## Searching among films that contain oxygen for a target ionisation energy

Using r2SCAN in VASP, we calculate the ionisation energy of 12 films that contain oxygen one at a time until one comes to 8.64 eV, within 0.20 eV. Earlier calculations give the following values of band gap for the candidates.

| candidate | crystal structure | film | band gap (eV) |
|---|---|---|---|
| Ag2SO4(010) | Fddd | 11.3 Å | 1.7 |
| ZrHfTi2O8(010) | Imm2 | 10.1 Å | 2.2 |
| Sc2O3(0001) | R-3c | 7.2 Å | 5.4 |
| KNO3(11-20) | R3m | 5.5 Å | 3.9 |
| CuRhO2(11-20) | R-3m | 6.1 Å | 0.3 |
| MgO(110) | zinc blende | 6.5 Å | 3.5 |
| Sr2PdO3(010) | Immm | 7.9 Å | 0.4 |
| Y2HfO5(001) | Cmcm | 16.1 Å | 3.6 |
| SiO2(0001) | P3_221 | 7.3 Å | 4.3 |
| KSrCO3F(11-20) | P-6m2 | 10.5 Å | 4.3 |
| Na3PN2O6(010) | Imm2 | 15.7 Å | 2.7 |
| Bi2O3(100) | P2_1/c | 10.8 Å | 2.8 |

For films that contain oxygen, previous results suggest that the ionisation energy is mostly higher where the band gap is larger. The choice is guided by this.

For the first candidate, MgO(110), the calculation gives 5.80 eV.

The result lies below the target. We therefore move to Sc2O3(0001), with a larger band gap of 5.4 eV, and obtain 8.75 eV.

The search is therefore over: this crystal meets the requirement.